**Target band gap within a set of crystals of space group Cm**

Among 11 crystals of space group Cm, one is sought whose band gap equals 0.461 eV to within 0.100 eV. Calculations with LDA in CP2K are made for a single candidate at a time. Structural relaxation was carried out separately, with PBEsol, before the present calculations were run.

The table below lists the known mean atomic mass of each candidate.

```
candidate    mean atomic mass (u)
Si2Ge                        42.9
Si3Ge4C                      48.3
ZnCd3Hg2O6                   75.0
Sc2AlGaN4                    30.3
ScGa3O6                      35.0
ScGaO3                       32.5
Ni8Si5Ge3                    51.7
Al7GaN8                      23.2
Ca2MgCd3Sb4                  92.9
Sc2AlGaSiO8                  26.4
Y2Al3BN6                     29.5
```

Among crystals of space group Cm, a higher mean atomic mass has mostly gone with a smaller band gap in earlier results. This trend is used to choose which candidate to try.

Ca2MgCd3Sb4 is taken first, and its band gap is 0.269 eV.

Since the result is below the target, ZnCd3Hg2O6 is chosen next for its lower mean atomic mass of 75.0 u. Its result is 0.000 eV.

The rule of thumb fails for ZnCd3Hg2O6, whose result lies further from the target, so the mean atomic mass cannot be all that matters. The search continues from here. With the value below the target, a candidate with a lower mean atomic mass is needed, and Ni8Si5Ge3 (51.7 u) gives 0.000 eV.

This is too low, so a crystal with a lower mean atomic mass comes next: Si2Ge, whose mean atomic mass is 42.9 u. It gives 0.448 eV.

This meets the target of 0.461 eV to within tolerance, and the search among the crystals ends.